Finding the pressure that gives K2SrH2Br2 (P4/mmm) a chosen band gap

For K2SrH2Br2 (P4/mmm), the band gap should reach 3.85 eV, within 0.02 eV. The pressure needed is found with HSE06@PBE in GPAW. The structures were relaxed beforehand with r2SCAN+D3(BJ). The choice is limited to 0, 2, 4 and 8 GPa, since runs are possible only there.

The search starts at 0 GPa, which gives 4.03 eV.

At the first setting, which lies at one end of those available, the value is too high. It follows that the next candidate is 4 GPa. This run gives 3.86 eV. This is within the tolerance, so the search ends after two runs.